The aim is to find the biaxial strain in the (0001) plane at which the minimum direct gap of Al4Se3S (P3m1) reaches 1.65 eV, within 0.03 eV, using PBE+D3(BJ) calculations in GPAW. At present, the calculations can be carried out at 0, +0.8, +1.6 and +2.4 % only.

A first run at +0.8 % comes out at 2.03 eV. As the value is above the target and the direction is not yet known, a run at +2.4 % follows. The result is 1.67 eV. With this result inside the tolerance, no further runs are needed.